For HfSe2 (CdI2 type), the strain along [11-20] under uniaxial stress giving a transverse strain of 0.26 % (within 0.03 %) is determined by a series of LDA runs in GPAW. Calculations are available for -1.6, -0.8, +0.8 and +1.6 % only.

The first calculation, at +1.6 %, results in -0.29 %. It is known that a crystal that is stretched in one direction usually shrinks across it. As the current value is too low, -0.8 % is run next and gives 0.14 %. A straight line through the last two runs reaches the target at about -1.47 %. The nearest available setting, -1.6 %, gives 0.27 %. This is within the tolerance, and the search is ended.